A search for lattice parameter c among crystals of space group I-42m

Here we search 8 crystals of space group I-42m for a lattice parameter c of 7.38 Å, to within 0.01 Å. Each candidate is calculated in turn with RPBE, using VASP 6.6.1.

The mean atomic mass of each candidate is already known and is listed below.

\begin{tabular}{lr}
\hline
candidate & mean atomic mass (u) \\
\hline
YScAl2O6 & 28.38 \\
ScAl2BiO6 & 40.39 \\
ScAl2InO6 & 30.97 \\
ScAl2GaO6 & 26.46 \\
SrTiAl2O6 & 28.54 \\
CaTiAl2O6 & 23.79 \\
BaTiAl2O6 & 33.52 \\
TiAl2PbO6 & 40.50 \\
\hline
\end{tabular}

Among crystals of space group I-42m, a higher mean atomic mass has mostly gone with a larger lattice parameter c in earlier results. That is used here to pick candidates.

We start with CaTiAl2O6. Its lattice parameter c comes out at 7.29 Å. Below target. Next is YScAl2O6, chosen for its higher mean atomic mass (28.38 u), and it gives 7.38 Å. That matches 7.38 Å closely enough, so this crystal is the one.